# Lattice parameter c of LuYAl2O6 (P-3m1) as a function of pressure

At what pressure does the lattice parameter c of LuYAl2O6 (P-3m1) come to 11.4016 Å, within 0.0100 Å? To answer this, we carried out PBE calculations with CP2K 2026.2. The setting can take only the values 0, 5, 10 and 20 GPa, and no other values were available for the calculations.

The first run, at 0 GPa, gives 11.4742 Å.

At this point the value is too high. It is known that pressure usually shortens the lattice parameters. Following this, we chose 10 GPa, which gives 11.3230 Å.

Fitting a straight line to the last two points gives an estimate of about 4.8 GPa. The next run is at the nearest available setting, 5 GPa, and gives 11.3948 Å.

With this, the target of 11.4016 Å is met within the tolerance, and the search is finished after three runs.

To make the procedure easier to follow, the runs described above are listed here in the order they were made.

```
pressure (GPa)    c (Å)
0               11.4742
10              11.3230
5               11.3948
```